## Adjustment of share of S replaced by Se to reach a target band gap in HfS2 (single layer)

The search concerns HfS2 (single layer) and asks which share of S replaced by Se brings its band gap to 1.13 eV, within 0.07 eV. The answer is obtained from TPSS calculations in VASP. Prior to these calculations, the structures had been relaxed with PBE. Calculations are available only at 0, 25, 50, 75 and 100 %.

The first run, at 0 %, gives 1.37 eV. A value that is too high at the very edge of the range leaves only one direction open. Accordingly, 25 % is tried next, with a result of 1.00 eV. No available setting meets the target. The results for the adjacent settings 0 % and 25 % bracket 1.13 eV, yet both fall outside the tolerance. The nearest result is that of 25 %, namely 1.00 eV, and a straight line between the two results reaches the target at roughly 16 %.